How the biaxial strain in the (001) plane can bring Ti2WMoCN (Imm2) to a wanted volume per atom

To find out at which biaxial strain in the (001) plane the volume per atom of Ti2WMoCN (Imm2) equals 12.70 Å³ to within 0.01 Å³, a series of SevenNet-l3i5 calculations was run in SevenNet. Only the settings 0, +0.5, +1 and +1.5 % were available for the runs.

The first run, at 0 %, gives 12.52 Å³. It is known that stretching a crystal usually gives it more volume. As the current value was too low, this pointed towards +1 %, and that run returned 12.65 Å³. A straight line through the last two runs reaches the target at about +1.38 %, so the next run was made at the nearest available setting, +1.5 %, which gives 12.70 Å³. Since this result lies within the tolerance, the search was complete after three runs.